### Adjusting thickness of a film with (001) faces to reach a set electron affinity in SiO2 (rutile)

The aim was to find the thickness of a film with (001) faces at which the electron affinity of SiO2 (rutile) reached 5.08 eV, within 0.04 eV. Calculations with PBE+D3(BJ) in VASP 6.6.1 were used to answer this. The crystal structures had been relaxed with PBE before these calculations. Only the settings 4, 8.1, 12.1 and 16.2 Å were available for the runs.

The first run, at 8.1 Å, gave 4.41 eV.

Being too low, the first result alone did not indicate which way to move. A second run at 12.1 Å gave 4.29 eV.

The previous step moved away from the target, so the search turned to 4 Å, on the other side. This gave 5.08 eV.

The result lay close enough to the target of 5.08 eV, so the search stopped here.